Among 8 crystals that contain germanium, which one reaches a maximum zone-centre phonon frequency without LO shift of 360 cm⁻¹, within 30 cm⁻¹? Calculations with PET-OMAD-S in UPET go through them one at a time. Here is the mean nearest-neighbour distance for each candidate, taken from earlier calculations.

| candidate | mean nearest-neighbour distance (Å) |
|---|---|
| Li4Au2GePb (R3m) | 2.643 |
| ZrHfSiGe (Pmm2) | 2.725 |
| CsRbGeI3Br3 (C2) | 2.875 |
| PdPtGe (Pm) | 2.503 |
| SiGe5N8 (I-4) | 1.807 |
| BaAlGeH (P3m1) | 2.150 |
| Pt2SiGe (Pmn2_1) | 2.459 |
| Ge6Sn2TeSe7 (Pm) | 2.686 |

The choice is guided by a trend seen earlier for crystals that contain germanium: those with a larger mean nearest-neighbour distance tend to have a lower maximum zone-centre phonon frequency without LO shift. The search opens with BaAlGeH, and the result is 1229 cm⁻¹. The result is above the target. Moving to a larger mean nearest-neighbour distance, we try CsRbGeI3Br3 (2.875 Å), which gives 196 cm⁻¹. By a straight line through the two latest points, the target corresponds to a mean nearest-neighbour distance of about 2.760 Å. We pick ZrHfSiGe, at 2.725 Å, and get 341 cm⁻¹. The candidate ZrHfSiGe meets the target with 341 cm⁻¹, after three runs.